## Finding the biaxial strain in the (010) plane that gives Zn3HgS4 (Pm) a chosen volume per atom

This entry seeks the biaxial strain in the (010) plane at which Zn3HgS4 (Pm) has a volume per atom of 21.074 Å³. A deviation of 0.040 Å³ is accepted. The runs use PET-OMAD-S in UPET. Only the settings 0, +1, +2 and +3 % are available for runs.

At 0 % the result is 20.599 Å³.

It is known that stretching a crystal usually gives it more volume. The value reached so far is too low. The next run therefore uses +1 %. Its result is 20.825 Å³.

A straight line through the last two runs reaches the target at about +2.1 %. The nearest available setting is +2 %. It gives 21.057 Å³.

This is close enough to the target. No further runs are needed.